### Selecting among sheets that contain sulfur by electron affinity

The aim here is to find which of 12 sheets that contain sulfur has an electron affinity of 4.7 eV within 0.1 eV, calculating the electron affinity with LDA in GPAW for one candidate at a time. The calculations start from structures that had already been relaxed with r2SCAN+D3(BJ).

The following table gathers the band gap of the candidates, taken from earlier calculations.

```
candidate	form	band gap (eV)
In4Se3S	2 layers	1.035
NbS2Br2	single layer	1.641
PtSeS	4 layers	0.276
ZnPS3	2 layers	1.960
ZrSn3S8	single layer	0.618
ZrHfSe2S2	single layer	0.559
ZrHfS4	2 layers	0.940
TiSn3SeS7	single layer	0.413
ZrHf2Se4S2	single layer	0.658
HfSn2S6	2 layers	0.792
ZrHfSe3S	single layer	0.451
WS3	2 layers	1.135
```

The choice of candidates was guided by a trend seen earlier for sheets that contain sulfur: where the band gap is larger, the electron affinity is mostly smaller. For ZrHfSe3S, the first candidate, the calculated electron affinity is 5.5 eV. To bring the value down, the search moves to a larger band gap and takes In4Se3S (1.035 eV), which gives 4.7 eV. This is the crystal that was sought, and the search ends here.